Task: find the biaxial strain in the (0001) plane at which WS2 (P6_3/mmc) has a mean nearest-neighbour distance of 2.399 Å ± 0.001 Å, using PBE+D3(BJ) in GPAW 26.7.0. Calculations are limited to the settings -1.5, 0, +1.5 and +3 %.

At 0 %, the first result is 2.408 Å.

The current result is too high. Because stretching a crystal usually moves its atoms apart, the step goes to −1.5 %. It gives 2.399 Å.

That meets the target 2.399 Å within the tolerance. Search complete after two runs.